### Screening crystals of three elements for a chosen mean nearest-neighbour distance

Out of 13 crystals of three elements, we wanted the one whose mean nearest-neighbour distance is 2.07 Å, give or take 0.02 Å. Each candidate was calculated in turn with LDA, using VASP 6.6.1.

The table below gives the mean atomic mass of each candidate, which was known in advance.

```
candidate         mean atomic mass (u)
ZrTi3N4 (C2/m)                      36
CoAu6Si (P4/mmm)                   159
CdPbSe2 (P3m1)                     119
TaNbSi4 (Pmma)                      64
CoNiSi2 (Pmn2_1)                    43
Zn2SeS (P-4m2)                      60
Ga2AsP (Pm)                         61
P2Se2O (P4/nmm)                     47
TaVS5 (Pm)                          56
HgCdSe2 (P-4m2)                    118
Fe5Co3B4 (Cm)                       42
TiZnO3 (R-3)                        32
YGa3N4 (Pm-3m)                      44
```

A helpful pattern from earlier work on crystals of three elements is that those with a higher mean atomic mass mostly have a larger mean nearest-neighbour distance. We can use that to decide which candidate to try. Starting with TiZnO3, the calculated mean nearest-neighbour distance is 1.89 Å. The result is below the target. I therefore moved to a crystal with a higher mean atomic mass, namely Zn2SeS (60 u), which gives 2.34 Å. From a linear estimate based on the last two results, a mean atomic mass of about 43 u is needed. Among the remaining crystals CoNiSi2, at 43 u, is nearest to that. It gives 2.24 Å. The result is above the target. I therefore moved to a crystal with a lower mean atomic mass, namely ZrTi3N4 (36 u), which gives 2.08 Å. ZrTi3N4 meets the target with 2.08 Å, after four runs.